We're looking through 11 crystals of space group R3m that contain phosphorus for a minimum direct gap of 0.344 eV, with a tolerance of 0.060 eV. The minimum direct gap of each candidate is calculated with PBE in FLEUR as we go. For the structures, we used ones already relaxed with PBEsol, a separate method from the one used here. For every candidate, we already know the mean atomic mass, listed here:

```
candidate  mean atomic mass (u)
AlBP2                     24.93
YAlAsP                    55.45
B2PN                      16.65
Al5As3P2                  42.16
GaInP2                    61.62
In5As2P3                  81.69
K3Li3AsP                  30.50
AlTlAsP                   84.31
NaPTeSe                   65.13
Ga4InP5                   54.86
GaInAsP                   72.61
```

Because earlier results for crystals of space group R3m that contain phosphorus show a higher mean atomic mass mostly paired with a smaller minimum direct gap, the mean atomic mass guides which candidate to try.

First up is NaPTeSe, at 1.004 eV. The value is too high. A crystal with a higher mean atomic mass is taken next, AlTlAsP (84.31 u), and gives 0.199 eV. A straight line through the last two results puts the target at a mean atomic mass of about 80.86 u. Of the candidates left, In5As2P3 is nearest, at 81.69 u, and gives 0.175 eV. Here the rule of thumb fails, since In5As2P3 ends up further from the target, so something besides the mean atomic mass plays a part. Since the value falls short of the target, a crystal with a lower mean atomic mass is chosen next. This is GaInAsP, at 72.61 u, which gives 0.386 eV. Here we have it: this crystal is the one we wanted.